# Searching crystals with the cubic Laves structure that contain lithium for a target density

We have 9 crystals with the cubic Laves structure that contain lithium and want the one whose density is 1.143 g/cm³, within 0.100 g/cm³. Each candidate gets its own PBEsol calculation in VASP 6.6.1, one after another. Here is the mean atomic mass for each candidate, known before we start:

| candidate | mean atomic mass (u) |
|---|---|
| SrLi2 | 33.83 |
| CaLi2 | 17.99 |
| Li2Y | 34.26 |
| Li2Mg | 12.73 |
| Li2Lu | 62.95 |
| Li2La | 50.93 |
| Li2Ce | 51.33 |
| Li2Eu | 55.28 |
| LiPt2 | 132.37 |

What guides the choice is a trend in earlier results for crystals with the cubic Laves structure that contain lithium: where the mean atomic mass is higher, the density is mostly higher too.

Beginning with Li2Ce, we get a density of 3.821 g/cm³. We're above the target, so we pick SrLi2, whose mean atomic mass of 33.83 u is lower. That gives 1.796 g/cm³. The result is too high, so a crystal with a lower mean atomic mass comes next: CaLi2, with a mean atomic mass of 17.99 u. It gives 1.099 g/cm³. So the search stops here, since this crystal is the one we were after, found after three runs.